**Searching films with (11-20) faces that contain iodine for a chosen minimum direct gap**

Which of 8 films with (11-20) faces that contain iodine has a minimum direct gap of 2.52 eV, within 0.09 eV? To answer this, we calculate the minimum direct gap with PBE in VASP, one candidate at a time.

Earlier calculations already give the mean nearest-neighbour distance of each candidate, as listed in the table below.

| candidate | crystal structure | film | mean nearest-neighbour distance (Å) |
|---|---|---|---|
| CsRbICl(11-20) | R3m | 10.2 Å | 3.3777 |
| CsMgICl2(11-20) | – | 7 Å, I at the surface | 2.7843 |
| Mg2AsI(11-20) | R3m | 8.9 Å | 2.6091 |
| NaCaLaI6(11-20) | P312 | 7.9 Å | 3.0630 |
| Li4IN(11-20) | R-3m | 7.7 Å | 2.0968 |
| Sr2IBrCl2(11-20) | R3m | 9.6 Å | 2.9524 |
| AgBiAsI(11-20) | P3m1 | 4.3 Å | 2.5910 |
| CdHgAsI(11-20) | R3m | 9.2 Å | 2.6200 |

Since earlier results for films with (11-20) faces that contain iodine show that a larger mean nearest-neighbour distance mostly goes with a larger minimum direct gap, we can use the mean nearest-neighbour distance to guide the choice.

The first candidate is CdHgAsI(11-20), with a minimum direct gap of 1.16 eV. Below the target: a larger mean nearest-neighbour distance is needed, and NaCaLaI6(11-20), at 3.0630 Å, gives 2.48 eV. That is close enough to 2.52 eV, and the search ends with this crystal.